**Screening crystals of space group P4/nmm for a prescribed lattice thermal conductivity at 300 K**

The aim is to find, among 12 crystals of space group P4/nmm, a crystal whose lattice thermal conductivity at 300 K is 3.06 W/(m K) within 0.30 W/(m K). Each candidate is calculated in turn with PBEsol in VASP.

Previous calculations give the Debye temperature of all candidates. They are shown in the following table.

| candidate | elastic Debye temperature (K) |
|---|---|
| LaClO | 326.78 |
| KMgSb | 226.31 |
| RbLiSe | 221.22 |
| NaMgP | 404.88 |
| CaHgF4 | 287.83 |
| KMgBi | 177.09 |
| CsCdP | 187.88 |
| SrClF | 317.47 |
| NaMgSb | 239.06 |
| LiBeP | 665.88 |
| LiBeAs | 439.06 |
| KMgP | 361.22 |

Among crystals of space group P4/nmm, a higher Debye temperature mostly goes with a higher lattice thermal conductivity at 300 K. This is known from earlier results. We use it to choose the next candidate.

For LiBeP, the first candidate, the lattice thermal conductivity at 300 K is 10.17 W/(m K). This result is too high, so the next candidate should have a lower Debye temperature. It is SrClF, with a Debye temperature of 317.47 K, and gives 3.09 W/(m K). The crystal therefore meets the target. No further candidates were examined.